Which of the films with (001) faces that contain palladium has the wanted surface energy

A surface energy of 1.403 J/m², to within 0.020 J/m², is wanted from among 11 films with (001) faces that contain palladium. The surface energy is worked out in LAMMPS 22 Jul 2025 with EAM, one crystal at a time. From earlier calculations, the candidates have the following values of mean nearest-neighbour distance.

\begin{tabular}{lrrr}
\hline
candidate & crystal structure & film & mean nearest-neighbour distance (Å) \\
\hline
Ni3Pd2(001) & C2/m & 10.9 Å & 2.51 \\
NiPd3(001) & C2/c & 8.8 Å & 2.63 \\
AuPd2(001) & Cmcm & 5.9 Å & 2.72 \\
Ni2Pd(001) & C2/c & 10.5 Å & 2.54 \\
Fe2CoPd(001) & Cmcm & 8.1 Å & 2.47 \\
Pd2Pt(001) & I4/mmm & 11.9 Å & 2.73 \\
Au2Pd(001) & Cmcm & 4.1 Å & 2.72 \\
Au4Pd(001) & C2/m & 6.0 Å & 2.73 \\
AuPd(001) & P2/m & 4.6 Å & 2.70 \\
Pd3Pt2(001) & Immm & 7.0 Å & 2.67 \\
FeCo2Pd2(001) & C2/m & 10.4 Å & 2.51 \\
\hline
\end{tabular}

For films with (001) faces that contain palladium, earlier results link a larger mean nearest-neighbour distance with a lower surface energy in most cases. That trend steers the choice of candidate. Pd3Pt2(001) is calculated first and gives 1.753 J/m². Since the value is too high, Pd2Pt(001) is chosen for its larger mean nearest-neighbour distance of 2.73 Å. Its result is 1.390 J/m². Having found the crystal that meets the target, the search stops after two runs.